To find which of 11 crystals that contain arsenic reaches a transverse speed of sound of 4.905 km/s (within 0.070 km/s), I ran PBEsol in the unnamed plane-wave code on one candidate after another.

The table below lists the mean nearest-neighbour distance of every candidate, as known from earlier calculations.

| candidate | structure | mean nearest-neighbour distance (Å) |
|---|---|---|
| Ga5AsP4 | Imm2 | 2.36 |
| Al2Ga4As5P | C222 | 2.42 |
| AlB3As2P2 | Fmm2 | 2.06 |
| NbAs | NiAs type | 2.62 |
| CuGe2As3 | Cc | 2.36 |
| Ga4SbAsP2 | Cm | 2.40 |
| Al4GaAsP4 | R3m | 2.37 |
| Ga4As3P | Amm2 | 2.41 |
| CdSnAsP | Cc | 2.55 |
| Ni3PtAs8 | R-3 | 2.38 |
| In6As5N | P31m | 2.43 |

For crystals that contain arsenic, earlier results show that those with a larger mean nearest-neighbour distance mostly have a lower transverse speed of sound, so I used that to guide the choice.

1. First I calculated NbAs and got 2.827 km/s.
2. To bring the value up, Ga5AsP4 is chosen for its smaller mean nearest-neighbour distance (2.36 Å). Result: 3.399 km/s.
3. That is too low. The next candidate has a smaller mean nearest-neighbour distance. It is AlB3As2P2, at 2.06 Å, and it gives 4.952 km/s.

AlB3As2P2 meets the target with 4.952 km/s, after three runs.